### Finding the biaxial strain in the (001) plane at which CaPd2As2 (I4/mmm) reaches a set density

The task is to find the biaxial strain in the (001) plane at which CaPd2As2 (I4/mmm) has a density of 6.615 g/cm³, within 0.009 g/cm³. The runs use PBE in CP2K. At settings other than 0, +1, +2 and +3 %, no runs are possible.

Run one is made at 0 % and gives 6.785 g/cm³. The value so far is too high. Since stretching a crystal usually lowers its density, the next setting is +2 %, which gives 6.672 g/cm³. The straight line through the last two points meets the target near +3.0 %. Next, then, is +3 %, with 6.614 g/cm³. Since this lies within the tolerance of the target value, no further runs are needed.